The biaxial strain in the (0001) plane is varied until the mean nearest-neighbour distance of Y3AlO6 (R3) comes to 2.0478 Å, within 0.0020 Å. The runs use PBEsol in VASP 6.6.1. The search is limited to the settings -1.6, -0.8, 0, +0.8 and +1.6 %, since runs are possible there and nowhere else.

A first run at 0 % gives 2.0307 Å. The current result is too low, and stretching a crystal usually moves its atoms apart. The search therefore continues with +0.8 %, which gives 2.0388 Å. A linear estimate from the last two runs points to about +1.69 %. The closest setting on offer is +1.6 %. It gives 2.0471 Å. This result is close enough to the target, so no further run is needed.